The question in this part is which of 11 crystals that contain silicon has a maximum zone-centre phonon frequency without LO shift of 540.35 cm⁻¹, within 20.00 cm⁻¹, where the maximum zone-centre phonon frequency without LO shift is calculated for one candidate at a time with LDA in Quantum ESPRESSO 7.5. The mean nearest-neighbour distance of each candidate is already known from earlier calculations and is listed in the table below.

```
candidate     structure  mean nearest-neighbour distance (Å)
TiNiSi     half-Heusler                                2.369
HfSiO4            F-43m                                1.665
RuMoSi     half-Heusler                                2.476
MgSiO3              R-3                                1.801
MnSi          CsCl type                                2.377
SiO2           I4_1/amd                                1.753
PtIrSi     half-Heusler                                2.419
NbRuSi     half-Heusler                                2.520
FeCo2Si         Heusler                                2.376
Co2IrSi3         P4/mmm                                2.382
RuWSi      half-Heusler                                2.485
```

Among crystals that contain silicon, previous results suggest that when the mean nearest-neighbour distance is larger, the maximum zone-centre phonon frequency without LO shift is mostly lower, so this relation was used to select candidates.

The first calculation was done for RuMoSi, and the result is 318.61 cm⁻¹.

As this is too low, a crystal with a smaller mean nearest-neighbour distance was needed, so TiNiSi (mean nearest-neighbour distance of 2.369 Å) came next and gave 351.02 cm⁻¹.

According to a straight line through the last two results, a mean nearest-neighbour distance of about 1.744 Å should meet the target. The closest of the remaining crystals is SiO2, with 1.753 Å, which gives 938.84 cm⁻¹.

As this is too high, a crystal with a larger mean nearest-neighbour distance was needed, so MgSiO3 (mean nearest-neighbour distance of 1.801 Å) came next and gave 786.32 cm⁻¹.

This brings the search to an end without a result. The computed values and the rule behind the search point to a mean nearest-neighbour distance from 1.801 Å to 2.369 Å for the crystal we want, and the list of untried candidates contains nothing in that window. The closest we came was TiNiSi, at 351.02 cm⁻¹.